For Li3N (P6/mmm), the task is to tune the biaxial strain in the (0001) plane until the mean nearest-neighbour distance is 1.9788 Å, within 0.0009 Å. Each setting is calculated with SevenNet-l3i5+D3(BJ) in SevenNet. The setup allows runs at -1, -0.5, 0, +0.5 and +1 % only, and nothing in between.

Our first calculation was done at 0 %. It gives 1.9875 Å. Our current value was too high. Physics helps here: stretching a crystal usually moves its atoms apart. That fixes the side of the next setting, -0.5 %, and the run there gave 1.9831 Å.

A straight line through the last two runs reaches the target at about -0.99 %. The nearest setting available is -1 %, and it gives 1.9786 Å. That meets the target of 1.9788 Å within the tolerance, which ends the search after three runs.